Task: among 10 crystals of two elements, find one with a density of 3.6 g/cm³, within 0.2 g/cm³. Method: RPBE. Program: the unnamed code. One candidate per run.

Each candidate's mean atomic mass is already available:

```
candidate    structure  mean atomic mass (u)
TiCo         CsCl type                 53.40
CdS        zinc blende                 72.23
MoP            WC type                 63.46
PbS          rock salt                119.63
LaTe         rock salt                133.25
MnPt            P4/mmm                125.01
YSb          rock salt                105.33
TiAl           WC type                 37.42
PbSe         CsCl type                143.09
LaS          rock salt                 85.48
```

For crystals of two elements, earlier results link mean atomic mass and density. A higher mean atomic mass mostly comes with a higher density. The choice below follows this.

The search starts with MoP. Result: 7.2 g/cm³. This is too high. The next choice is TiAl, whose mean atomic mass is lower, at 37.42 u. It gives 3.6 g/cm³. This crystal is the one sought. The search ends.